The task is to find the biaxial strain in the (001) plane that brings the mean nearest-neighbour distance of Cu2GePbS4 (I-4) to 2.3550 Å, within 0.0010 Å. Each run is a PBEsol calculation in VASP 6.6.1. Runs are available only at -2.4, -1.2, 0, +1.2 and +2.4 %.

At 0 %, the first run yields 2.3452 Å.

So far the value is too low. We know that stretching a crystal usually moves its atoms apart. The search therefore moves to +2.4 %. The result is 2.3555 Å. The result is close enough to 2.3550 Å. The search is complete after two runs.